We seek the share of Co replaced by Ni at which Ti2CoW (P4/mmm) has a Poisson's ratio of 0.3221, to within 0.0020, and we use r2SCAN in the unnamed code to find it. The calculations cover only the settings 0, 33.3, 66.7 and 100 %.

We begin at 100 % and obtain 0.3532. With the first run at the outermost setting and its value too high, all remaining settings lie on a single side. The calculation therefore continues with 66.7 %, which yields 0.3525. The last change points the right way without reaching the target, so we push on to 33.3 %. There we find 0.3516. The last step goes the right way but not far enough, so we move on to 0 %. It gives 0.3222. The result is close enough to the target of 0.3221, so no further run is needed.